Identification of a crystal with a target transverse speed of sound among crystals that contain germanium

The question to be answered is which of 11 crystals that contain germanium has a transverse speed of sound of 1.8 km/s, within 0.1 km/s. The transverse speed of sound is calculated for one candidate at a time with PET-OMAD-S in UPET.

Earlier calculations give the mean nearest-neighbour distance of the candidates, which is tabulated below.

| candidate | structure | mean nearest-neighbour distance (Å) |
|---|---|---|
| Si3Ge4Sn2C | Imm2 | 2.35 |
| ZrWSi2Ge2 | Amm2 | 2.72 |
| Pd2SiGe | Pmn2_1 | 2.46 |
| SiGe10Sn | Pm | 2.45 |
| GeSnO3 | cubic perovskite | 2.17 |
| Ge7Sn3Pb2 | Cm | 2.57 |
| Si5Ge | P3m1 | 2.36 |
| GeSe | R3m | 2.65 |
| GeSn2Te2Se2 | C2/m | 2.81 |
| Ge2TeSe | Pm | 2.66 |
| GeSnSeS | R3m | 2.72 |

Among crystals that contain germanium, a larger mean nearest-neighbour distance has mostly been found to go with a lower transverse speed of sound. The choice of candidates is guided accordingly. The first candidate chosen is GeSnO3. Its transverse speed of sound is calculated as 3.3 km/s. A value above the target calls for a crystal with a larger mean nearest-neighbour distance. The choice falls on Ge7Sn3Pb2 (2.57 Å), which yields 1.8 km/s. This result is within the tolerance of the target, so the search among the crystals is complete.